Which biaxial strain in the (001) plane gives ScN (rock salt) the maximum zone-centre phonon frequency without LO shift we want?

I want the maximum zone-centre phonon frequency without LO shift of ScN (rock salt) to come to 338.2 cm⁻¹, within 4.0 cm⁻¹, and I search for the biaxial strain in the (001) plane that achieves this with PBE calculations in CP2K 2026.2. For this exercise, runs are possible at -2.25, -1.5, -0.75 and 0 % only.

Starting at 0 %, I obtain 280.4 cm⁻¹. Too low on the first run, at a setting that cannot be pushed further: so the remaining candidates all lie on one side. The next run uses −1.5 % and gives 325.0 cm⁻¹.

A straight line through the last two runs reaches the target at about −1.94 %. The nearest setting available is −2.25 %, and it gives 346.2 cm⁻¹. The search ends without a match. The target of 338.2 cm⁻¹ lies between the results for −2.25 % and −1.5 %, which are neighbours, yet both miss the tolerance. I report −2.25 % as the closest, with 346.2 cm⁻¹. Interpolating linearly between the two gives about −1.97 %.

For reference, I collect every run from the steps above in the following table, in the order in which they were made.

```
strain (%)  max. phonon at Γ, no LO shift (cm⁻¹)
0                                          280.4
−1.5                                       325.0
−2.25                                      346.2
```